**Screening crystals that contain gallium for a specified band gap**

This entry documents a search among 12 crystals that contain gallium for a band gap of 5.2 eV (tolerance 0.2 eV), evaluating candidates individually with r2SCAN in GPAW. Prior to these calculations, all structures had been relaxed using PBE.

The mean atomic mass of each candidate is already known and is listed below.

| candidate | structure | mean atomic mass (u) |
|---|---|---|
| AlGaO3 | R-3c | 28.9 |
| Hf2AlGa | Cmmm | 113.4 |
| YGaN2 | Cm | 46.7 |
| GaAlN2 | P-4m2 | 31.2 |
| GaInS3 | R32 | 56.1 |
| AlGaO3 | R32 | 28.9 |
| Al2Ga2Sb3As | Fmm2 | 79.2 |
| GaBAs2 | R3m | 57.6 |
| ScAl2GaN4 | Pm | 28.1 |
| LiGaS2 | R3m | 35.2 |
| Ga2PN | P3m1 | 46.1 |
| Sc2AlGaO6 | R3 | 28.3 |

In earlier results for crystals that contain gallium, the band gap was mostly smaller when the mean atomic mass was higher. This tendency is used to select among the candidates.

The first candidate is Al2Ga2Sb3As, with a band gap of 0.6 eV.

This result is too low. A crystal with a lower mean atomic mass is therefore next. This is Sc2AlGaO6, with a mean atomic mass of 28.3 u. It gives 5.2 eV.

As the result falls within the tolerance, this crystal is the one the search was for.